This search looked for the biaxial strain in the (001) plane that brought the minimum direct gap of CsLiSnN2 (P-4m2) to 0.718 eV, within 0.005 eV, using PBEsol calculations in VASP. Only -0.5, 0, +0.5 and +1 % were available as settings for the runs.

A first run was made at 0 %, giving 0.788 eV. The result lay above the target, and a second point was needed to find the direction. At -0.5 % the value was 0.823 eV. A straight line through the last two runs reached the target at about +1.00 %. The nearest available setting was +1 %, which gave 0.717 eV. The result matched the target of 0.718 eV within the tolerance, and no further runs were made.